This section asks which of 11 crystals of space group R3m that contain silver reaches a net spin moment per atom of 0.51 μB, to within 0.04 μB. Candidates are calculated one by one with PBE in VASP 6.6.1.

The table below lists the volume per atom for each candidate. The values come from earlier calculations.

| candidate | volume per atom (Å³) |
|---|---|
| Mn2CoAgSb2 | 19.14 |
| V3MnAg2O8 | 11.87 |
| AlCoAg | 14.50 |
| CoCuAg2 | 14.80 |
| Co2Cu2Ag | 12.88 |
| GdAgS2 | 26.97 |
| FeAgSeO | 15.16 |
| Al2CoAg | 14.99 |
| CrAgTe2 | 26.47 |
| Mn5Al5Ag3 | 15.18 |
| CrAgSe2 | 21.45 |

Among crystals of space group R3m that contain silver, a larger volume per atom mostly goes with a larger net spin moment per atom, as earlier results show. The search uses this to choose the next candidate.

CoCuAg2 is calculated first. The result is 0.42 μB. Since the result is too low, Mn5Al5Ag3 is chosen next for its larger volume per atom of 15.18 Å³. It yields 0.53 μB. The result meets the target of 0.51 μB within the tolerance. This crystal is the one sought, and the search ends after two runs.